Finding the thickness of a film with (10-10) faces at which MgTe (wurtzite) reaches a target minimum direct gap

Using CP2K with LDA, we search for the thickness of a film with (10-10) faces that gives MgTe (wurtzite) a minimum direct gap of 2.17 eV, accepting any result within 0.02 eV of this value. The crystal structures were taken from an earlier relaxation with PBE. The setup permits computations at 4, 8, 12 and 16 Å, and no further settings are included in the series.

We begin at 12 Å, where the calculation yields 2.23 eV.

The result lies above the target. One run alone does not reveal the direction in which to move, so we try 8 Å next and obtain 2.32 eV.

The direction of the last step proved wrong, so a run on the other side, at 16 Å, follows. It gives 2.18 eV.

With this value inside the tolerance, the search is complete after three runs.